## Searching crystals of two elements for a wanted value of maximum zone-centre phonon frequency without LO shift

Out of 14 crystals of two elements, the aim was to find one with a maximum zone-centre phonon frequency without LO shift of 785 cm⁻¹, allowing 20 cm⁻¹. Candidates were calculated one after another with PBEsol in VASP 6.6.1.

The mean nearest-neighbour distance of each candidate was already known from earlier calculations and is listed below.

| candidate | mean nearest-neighbour distance (Å) |
|---|---|
| AlPt3 (Cu3Au type) | 2.7384 |
| BeF2 (rutile) | 1.7121 |
| Ga2O3 (P3_121) | 1.8107 |
| BeH2 (P3_121) | 1.4296 |
| Cu2O (R-3m) | 1.8369 |
| CrN (NiAs type) | 1.9984 |
| Al2Ir (P4/mmm) | 2.5453 |
| PtSi (P2_13) | 2.4459 |
| TiO (NiAs type) | 2.1357 |
| HfSe2 (Pca2_1) | 2.6193 |
| Sc2O3 (R-3) | 2.0548 |
| YAg2 (P6/mmm) | 2.8635 |
| RuSi (CsCl type) | 2.5207 |
| InN (rock salt) | 2.3249 |

The choice was guided by earlier results for crystals of two elements: among them, a larger mean nearest-neighbour distance mostly came with a lower maximum zone-centre phonon frequency without LO shift. A first run was made for Sc2O3, giving 647 cm⁻¹. The last value fell short of the target, so CrN, with its smaller mean nearest-neighbour distance of 1.9984 Å, was calculated next, giving 675 cm⁻¹. Since the value was below the target, the search moved to a smaller mean nearest-neighbour distance with Cu2O, at 1.8369 Å, which gave 679 cm⁻¹. The value lay below the target, so the search moved to a smaller mean nearest-neighbour distance. For Ga2O3, with 1.8107 Å, the calculation gave 799 cm⁻¹. The result was within the tolerance of the target, which identified this crystal as the one sought.